**Worked exercise: setting the mean nearest-neighbour distance of TiNb3C2N2 (P3m1) through the biaxial strain in the (0001) plane**

The exercise asked at which biaxial strain in the (0001) plane the mean nearest-neighbour distance of TiNb3C2N2 (P3m1) reached 2.2212 Å, within 0.0007 Å. Calculations with r2SCAN in VASP 6.6.1 were used to answer it. Runs could be carried out only at -0.5, 0, +0.5 and +1 %, so the search was restricted to these settings.

The first run, at 0 %, gave 2.2111 Å. At this stage the value was too low. It is known that stretching a crystal usually moves its atoms apart. The search therefore continued with +1 %, and the result was 2.2210 Å. The result was close enough to 2.2212 Å, within the tolerance, and the search stopped here.